Crystals of space group Fm-3m and their minimum direct gaps: finding a match

The goal is a minimum direct gap of 2.9 eV, with a tolerance of 0.2 eV, among 11 crystals of space group Fm-3m. We work through them one by one with HSE06@PBE calculations in GPAW 26.7.0. Before these calculations, the crystal structures had already been relaxed with PBE. The table gives the mean atomic mass for each candidate, which we have already.

```
candidate,mean atomic mass (u)
Sr2HfSnO6,56.84
K2PtH6,31.04
K6CdCl8,42.04
Ba2TaBiSe6,113.84
Cs2PbCl6,76.19
Ba2TaBiO6,76.06
K2TaNbO6,44.80
Ca2SbPO6,32.89
K2PtI6,114.96
Sr2TaInO6,56.70
Cs2LiYCl6,57.44
```

The choice is guided by earlier results for crystals of space group Fm-3m, in which a higher mean atomic mass mostly came with a smaller minimum direct gap.

The first candidate is Cs2LiYCl6, which gives 6.6 eV. We're over the target, so the next candidate should have a higher mean atomic mass. K2PtI6 has 114.96 u, and it comes out at 1.1 eV. Too low. We go to a lower mean atomic mass and take Cs2PbCl6, whose mean atomic mass is 76.19 u. That gives 2.5 eV. The result is below the target, so we pick a crystal with a lower mean atomic mass, namely Ba2TaBiO6 at 76.06 u, and get 3.9 eV. So where does that leave us? Going by the results so far and the rule we used to steer the search, the crystal we want should have a mean atomic mass somewhere between 76.06 u and 76.19 u. None of the candidates we haven't tried yet falls in that window. The closest we got was Cs2PbCl6, at 2.5 eV, so after four runs this is where the search ends without a match.